### Choosing among crystals that contain boron by their bulk moduli

Which of 9 crystals that contain boron has a bulk modulus of 124.55 GPa, within 8.00 GPa? The bulk modulus is calculated with PBE in Quantum ESPRESSO, one candidate at a time.

Earlier calculations give the volume per atom of each candidate, as listed in the table below.

```
candidate    structure  volume per atom (Å³)
InB3N4           P-43m                 8.143
B2AsN            P-4m2                 9.690
Ga3BP4           P-43m                18.296
BN         zinc blende                 5.951
LiBF4            P-43m                10.367
AlBAs2           P-4m2                18.551
Ga3InB           Pm-3m                18.455
AlBN2            P-4m2                 8.188
B3SbAsP           P3m1                14.645
```

The choice is guided by earlier results for crystals that contain boron, in which a larger volume per atom mostly comes with a lower bulk modulus.

Our first choice is Ga3InB, and its bulk modulus is 58.53 GPa. To bring the value up, we pick a crystal whose volume per atom is smaller: B3SbAsP, at 14.645 Å³. The result is 123.73 GPa. This is the crystal we were looking for, so the search ends here.